To find the strain along [010] under uniaxial stress at which HfTi2WO8 (Cm) has a mean nearest-neighbour distance of 1.918 Å (within 0.001 Å), calculations were run with MACE-MPA-0 using MACE 0.3.16. The data set contains runs for 0, +1.5, +3 and +4.5 %, and for no other settings.

The first run, at +1.5 %, gives 1.923 Å.

The current value is too high, and stretching a crystal usually moves its atoms apart. The search therefore moves to 0 %, which gives 1.918 Å. The target is met at 0 %, with a result of 1.918 Å. This took two runs.